Which of 11 crystals of space group R-3m that contain selenium has a Young's modulus of 62 GPa, within 2 GPa? The Young's modulus is calculated with PET-OMAD-S in UPET, one candidate at a time.

Earlier calculations already give the volume per atom of every candidate. Listed below.

```
candidate  volume per atom (Å³)
MgCdSe2                    21.4
Ni3Pb2Se2                  18.2
Zn7Te6Se                   22.0
GaHgSe2                    21.2
LuTlSe2                    26.7
CsYSe2                     31.1
CsLaSe2                    35.0
Ge2SeS                     20.2
RbLuSe2                    28.7
Ge2SeS3                    19.5
LiCoSe2                    16.2
```

For crystals of space group R-3m that contain selenium, a larger volume per atom has mostly gone with a lower Young's modulus in earlier results. This guides the choice here.

For CsYSe2, taken first, the calculated Young's modulus is 58 GPa. That is below the target. Moved to a smaller volume per atom with RbLuSe2, at 28.7 Å³. Result: 61 GPa. Match found: this is the crystal that was looked for. Search closed.